This search looked for a crystal among 9 crystals that contain titanium with a formation energy of -2.9472 eV/atom, within 0.0500 eV/atom. The formation energy was computed one candidate at a time, with SevenNet-0+D3(BJ) in SevenNet. The following table gives the volume per atom of the candidates, which had been calculated earlier.

| candidate | structure | volume per atom (Å³) |
|---|---|---|
| TiSiO4 | P-6m2 | 20.8 |
| Ti2SiO6 | C222 | 17.8 |
| Ba2ZrTiO6 | P4mm | 14.2 |
| TiO2 | P6_222 | 19.8 |
| ZrTi3S4O4 | Cm | 18.6 |
| TiO2 | P4_2/mnm | 10.5 |
| TiSi2O6 | C222 | 15.8 |
| Zr2HfTiO8 | Pmm2 | 10.9 |
| Zr2HfTiSe8 | I-42m | 22.7 |

Earlier results showed a trend for crystals that contain titanium: those with a larger volume per atom mostly had a higher formation energy. This guided which candidate was tried.

The search began with TiSiO4. Its formation energy came out as -2.8951 eV/atom. The value was too high. The next candidate therefore had a smaller volume per atom: TiO2 (P6_222), with 19.8 Å³, which gave -2.9559 eV/atom. Since this was close enough to -2.9472 eV/atom, this crystal was the one looked for and the search ended after two runs.